The question here is at which strain along [0001] under uniaxial stress the volume per atom of Pd6Si2Ge (P-6) reaches 14.244 Å³, within 0.005 Å³. Calculations with SCAN in VASP are used to answer it. Calculations are available only at the following settings: -1, 0, +1 and +2 %.

The first run, at +2 %, gives 14.281 Å³.

The value so far is too high. Since stretching a crystal usually gives it more volume, the next setting to try is +1 %, which gives 14.245 Å³.

The result at +1 %, 14.245 Å³, is close enough to 14.244 Å³, so we stop here after two runs.